Runs with PBEsol in the unnamed plane-wave code are used to determine the isotropic strain at which CdF2 (fluorite) has a band gap of 2.73 eV, within 0.02 eV. Results can only be obtained for -1.5, 0, +0.5, +2 and +2.5 %.

At −1.5 %, the first calculation gives 3.10 eV. With the first result too high at an end of the range, only one side of the settings was left to try. Setting +0.5 % came next and yielded 2.89 eV.

A straight line through the last two runs reaches the target at about +2.02 %. The nearest available setting is +2 %, which gives 2.74 eV. That is close enough to the target of 2.73 eV, and the search stops after three runs.